Here's the question: at which strain along [0001] under uniaxial stress does the mean nearest-neighbour distance of Al3Pt2 (P-3m1) reach 2.511 Å, to within 0.001 Å? We answer it with r2SCAN calculations in the unnamed plane-wave code. Our options for the calculation are -0.5, 0, +0.5 and +1 %. Any answer has to be one of these.

We start at 0 % and get 2.514 Å.

With the value too high, and given that stretching a crystal usually moves its atoms apart, the next setting to try is -0.5 %. It gives 2.507 Å.

Here the target, 2.511 Å, is bracketed by -0.5 % and 0 %, and there is nothing available in between. Neither result is close enough. 0 % comes nearest, at 2.514 Å. Interpolating linearly, the target would sit at roughly -0.21 %.